### Tuning the minimum direct gap of Ge (diamond) by thickness of a hydrogen-capped film with (001) faces

We want the thickness of a hydrogen-capped film with (001) faces at which Ge (diamond) has a minimum direct gap of 1.05 eV, with a tolerance of 0.08 eV. Each run is a PBE calculation in GPAW with local orbitals. Before these calculations, the structures had been relaxed with PBEsol, which is a different method. Runs can be done at 4.3, 8.5, 12.8 and 17.1 Å, and at no other setting.

The first setting tried is 4.3 Å, which gives 2.34 eV.

The result of the first run, made at the edge of the range of settings, was above the target. This leaves settings on one side only. Of these, 12.8 Å is run next, with the result 1.00 eV.

The value is close enough to the target of 1.05 eV, so no further run is needed.